**Locating the biaxial strain in the (0001) plane at which LaYAl2O6 (R32) reaches a target mean nearest-neighbour distance**

Target: a mean nearest-neighbour distance of 1.9730 Å for LaYAl2O6 (R32), within 0.0020 Å. Variable: biaxial strain in the (0001) plane. Method: PBEsol in VASP. The available settings are limited to -2, -1, 0, +1 and +2 %.

The search begins at 0 %, with a result of 1.9829 Å.

The value is too high. Since stretching a crystal usually moves its atoms apart, the next setting is -1 %, which gives 1.9716 Å.

This meets the target of 1.9730 Å within tolerance, so no further runs are needed.

Exactly 1.9730 Å corresponds, by interpolation, to about -0.88 %.